The question here is at which pressure the density of Al (fcc) reaches 2.81 g/cm³, within 0.01 g/cm³. It is answered with EAM calculations in LAMMPS. For this question the available runs cover 0, 1.5, 3, 4.5 and 6 GPa only.

At 0 GPa, the starting point, the calculation yields 2.70 g/cm³. Given that pressure raises the density, a result that is too low calls for a move toward 3 GPa. The run there gives 2.80 g/cm³. With this the result falls inside the tolerance, so no further runs are needed.